At which biaxial strain in the (001) plane does the density of states near the Fermi level of Al4NiRhIr2 (P4mm) attain 0.379 states/eV per atom, within a tolerance of 0.005 states/eV per atom? This question is addressed by PBE calculations in CP2K. The available runs are restricted to settings of 0, +0.75, +1.5 and +2.25 %.

A first calculation is made at 0 %, giving 0.413 states/eV per atom.

A result that is too high at the outermost setting leaves only one direction open. The subsequent run therefore used +1.5 %, for which the value was 0.341 states/eV per atom.

A linear estimate from the last two runs gives about +0.71 %. The nearest setting that can be used is +0.75 %, yielding 0.381 states/eV per atom.

This value lies within the tolerance, and the search therefore ends after three runs.